### Matching a wanted density within crystals of space group P-4m2 that contain oxygen

Which of 11 crystals of space group P-4m2 that contain oxygen has a density of 2.5 g/cm³, within 0.2 g/cm³? We calculate the density one candidate at a time with LDA in CP2K. We start from the mean atomic mass of each candidate, already available and shown below.

```json
[
  {"candidate": "TiSi2SnO8", "mean atomic mass (u)": 29.23},
  {"candidate": "ZrTi3O8", "mean atomic mass (u)": 30.23},
  {"candidate": "Ti3SiO8", "mean atomic mass (u)": 24.97},
  {"candidate": "Ca2SO", "mean atomic mass (u)": 32.05},
  {"candidate": "ZnCdO2", "mean atomic mass (u)": 52.45},
  {"candidate": "Zn3CdO4", "mean atomic mass (u)": 46.57},
  {"candidate": "ZrSO", "mean atomic mass (u)": 46.43},
  {"candidate": "Si2GeSnO8", "mean atomic mass (u)": 31.29},
  {"candidate": "Pb2SO", "mean atomic mass (u)": 115.61},
  {"candidate": "CaZnO2", "mean atomic mass (u)": 34.36},
  {"candidate": "Zn2SeO", "mean atomic mass (u)": 56.43}
]
```

Candidates are chosen using a trend seen in earlier results for crystals of space group P-4m2 that contain oxygen. Those with a higher mean atomic mass mostly show a higher density.

The first result, for Zn3CdO4, is 6.2 g/cm³.

Too high. The next choice is TiSi2SnO8, whose mean atomic mass of 29.23 u is lower, and its result is 2.3 g/cm³.

The result is close enough to 2.5 g/cm³, and this crystal completes the search.